This part searches for a value of the biaxial strain in the (100) plane that brings the volume per atom of In2Ge2O7 (C2/m) to 12.93 Å³. Results within 0.02 Å³ count as a match. The method is PBEsol, and the program is GPAW 26.7.0. We were limited to runs at -3.6, -2.4, -1.2 and 0 %.

The first calculation is at 0 %. The result is 13.08 Å³. So far the result is too high. Since stretching a crystal usually gives it more volume, the next setting should be -2.4 %. The run with -2.4 % gives 12.77 Å³. A linear estimate from the last two runs puts the target near -1.2 %. The closest setting I can use is -1.2 %. The result there is 12.93 Å³. The result matches 12.93 Å³ within the tolerance. So the search stops after three runs.

The next table summarizes the runs. Each row is one run, in the order it was made.

\begin{tabular}{lr}
\hline
strain (\%) & volume per atom (Å³) \\
\hline
0 & 13.08 \\
-2.4 & 12.77 \\
-1.2 & 12.93 \\
\hline
\end{tabular}